# Finding the biaxial strain in the (0001) plane that gives SiC (R3m) the wanted mean nearest-neighbour distance

The task here is to find the biaxial strain in the (0001) plane at which SiC (R3m) has a mean nearest-neighbour distance of 1.879 Å, allowing 0.001 Å either way. The calculations use PBEsol in VASP. The settings at which I am able to carry out runs are -1.5, -1, -0.5 and 0 %.

At -1 % the calculation gives 1.873 Å.

My result is too low at this point. Since stretching a crystal usually moves its atoms apart, the next setting should be -0.5 %. It gives 1.879 Å. This result lies within the tolerance of the target value, so no further run is needed.